The aim is the strain along [110] under uniaxial stress at which Ge (P4_32_12) has a density of 5.561 g/cm³ (tolerance 0.006 g/cm³). Runs were done with PBE in GPAW. There are no runs outside -1.2, 0, +1.2 and +2.4 %, so intermediate settings cannot be checked.

A first run at 0 % yields 5.578 g/cm³.

The value so far is too high. Since stretching a crystal usually lowers its density, the next setting to try is +2.4 %, which gives 5.513 g/cm³.

The target lies between the results at 0 % and +2.4 %, so next is +1.2 %: 5.546 g/cm³.

The target of 5.561 g/cm³ falls between the results for 0 % and +1.2 %, which are adjacent settings, and both miss it by more than the tolerance. Best available: +1.2 %, giving 5.546 g/cm³. A straight line between the two reaches the target near +0.6 %.

Below is the complete record of runs, in chronological order.

| strain (%) | density (g/cm³) |
|---|---|
| 0 | 5.578 |
| 2.4 | 5.513 |
| 1.2 | 5.546 |